Which of 13 crystals with the rock-salt structure has a density of 6.63 g/cm³, within 0.20 g/cm³? To answer this, we run LDA calculations in VASP, one candidate at a time. The table below lists the known mean atomic mass of each candidate.

```
candidate  mean atomic mass (u)
CoP                        45.0
YN                         51.5
MgO                        20.2
HgS                       116.3
ZrSi                       59.7
ScBi                      127.0
PdSi                       67.3
GaSe                       74.3
LaN                        76.5
ScN                        29.5
SnS                        75.4
BiSb                      165.4
GeS                        52.3
```

The choice follows a trend from earlier results. In crystals with the rock-salt structure, the density is mostly higher when the mean atomic mass is higher. We start with ZrSi, whose density comes out at 5.29 g/cm³. Because the result is too low, we move to a higher mean atomic mass and choose SnS (75.4 u). Its result is 5.43 g/cm³. With the result below the target, we turn to a higher mean atomic mass. The candidate HgS has a mean atomic mass of 116.3 u and gives 9.71 g/cm³. From a linear estimate based on the last two results, we expect the target near a mean atomic mass of 86.9 u. The nearest remaining candidate is LaN, at 76.5 u, which yields 7.15 g/cm³. The search toward the target of 6.63 g/cm³ ends without a match. Based on the results and the rule I follow, the mean atomic mass should lie between 75.4 u and 76.5 u, but none of the candidates I have not yet tried falls there. The closest value belongs to LaN: 7.15 g/cm³.